Which biaxial strain in the (0001) plane brings the band gap of MgGeN2 (P3m1) to a set value?

Which biaxial strain in the (0001) plane gives MgGeN2 (P3m1) a band gap of 0.39 eV, to within 0.02 eV? Runs with PBEsol in VASP 6.6.1 settle the question. For this task, you pick your runs from -2, -1, 0 and +2 % and from nothing else.

Run one uses 0 % and returns 0.19 eV. The value is below the target. A single run gives no direction, so you try -1 % next and get 0.29 eV.

A straight line through the two latest points meets the target at roughly -2.0 %. At -2 %, the nearest setting, the result is 0.38 eV. The value is within the tolerance, and the search ends after three runs.